**Finding the biaxial strain in the (100) plane at which AlBN2 (Cm) has the required maximum zone-centre phonon frequency without LO shift**

For AlBN2 (Cm), the biaxial strain in the (100) plane that gives a maximum zone-centre phonon frequency without LO shift of 1154.1 cm⁻¹, within 3.0 cm⁻¹, is sought here with PBEsol in VASP. The accessible settings are limited to -1.6, -0.8, 0, +0.8 and +1.6 %, and no intermediate values can be run.

The search starts at 0 %, which gives 1127.8 cm⁻¹.

This is too low, and one run does not show which way to go, so a second run is made at −1.6 %. It gives 1153.8 cm⁻¹.

Here the result falls within the tolerance, which concludes the search.